Adjusting the strain along [11-20] under uniaxial stress to set the density of WMoTe2Se2 (P3m1)

The task here is to find the strain along [11-20] under uniaxial stress at which the density of WMoTe2Se2 (P3m1) comes to 8.33 g/cm³, within 0.01 g/cm³. We answer it by calculation with rev-vdW-DF2 in VASP. For this question the available settings are -1.5, -0.75, 0, +0.75 and +1.5 %, and the answer must be drawn from among them.

The first run, at 0 %, gives 8.37 g/cm³. The value so far is too high. Since stretching a crystal usually lowers its density, the next setting lies on the side that corrects this, and it is +1.5 %. It gives 8.29 g/cm³. A straight line through the last two runs reaches the target at about +0.75 %. The nearest setting available is +0.75 %, which gives 8.33 g/cm³. This is close enough to the target, and no further run is needed.